## On the biaxial strain in the (0001) plane required for a given density of AlGaCu2O4 (P-3m1)

At which biaxial strain in the (0001) plane does the density of AlGaCu2O4 (P-3m1) come to 5.73 g/cm³, within 0.01 g/cm³? Calculations with MACE-MPA-0+D3(BJ), carried out in MACE, are used to answer this. Calculations can be carried out only at the following settings: -3, -2, -1 and 0 %.

A first run is made at −2 %. It gives 5.83 g/cm³. The result so far is too high, and since stretching a crystal usually lowers its density, the setting 0 % is the appropriate next step. It gives 5.64 g/cm³. The straight line through the two most recent results meets the target at roughly −0.9 %. At −1 %, the nearest setting available, the result is 5.73 g/cm³. At −1 %, the value of 5.73 g/cm³ meets the target of 5.73 g/cm³, and the search is complete after three runs.